Adjusting shear strain between [110] and [001] to reach a chosen mean nearest-neighbour distance in Ba2HfTiO6 (Fm-3m)

Goal: a mean nearest-neighbour distance of 2.1900 Å (tolerance 0.0005 Å) for Ba2HfTiO6 (Fm-3m), by adjusting the shear strain between [110] and [001]. Method: MACE-MPA-0 in MACE 0.3.16. I can only run calculations at the following settings: 0, +1.5, +3 and +4.5 %.

I started at 0 % and obtained 2.2007 Å. I started at the end of the available range and got a value that was too high. That leaves only the settings on one side, and I continued with +3 %, which gave 2.1933 Å. A straight line through the last two runs reaches the target at about +4.3 %. The nearest available setting is +4.5 %, which gave 2.1899 Å. The result lies within the tolerance of the target, so no further runs are needed.